Calculations with PBEsol in GPAW 26.7.0 locate the biaxial strain in the (001) plane at which the density of SrZnCuGe2 (I-4m2) comes to 6.449 g/cm³, accepting a deviation of 0.009 g/cm³. We compute this quantity only at -0.75, 0, +0.75 and +1.5 %.

The first run, at 0 %, gives 6.391 g/cm³. Because stretching a crystal usually lowers its density and the present value is too low, we choose −0.75 % as the next setting. It gives 6.454 g/cm³. This run satisfies the tolerance and completes the search.